For Ti4CN3 (Pmmm), the pressure is sought at which the volume per atom comes to 9.07 Å³, with a tolerance of 0.02 Å³. The runs are PBEsol calculations performed in the unnamed code. The available runs are restricted to 0, 3, 6, 9 and 12 GPa, and no intermediate settings can be computed.

Starting at 0 GPa, the calculation returns 9.43 Å³. The current value is too high. It is known that pressure lowers the volume per atom. The search therefore moves to 3 GPa, which yields 9.34 Å³. A linear estimate from the last two runs gives about 12.0 GPa. Since 12 GPa is the nearest available setting, it is used next, yielding 9.08 Å³. The target, 9.07 Å³, is thus reached within the tolerance after three runs.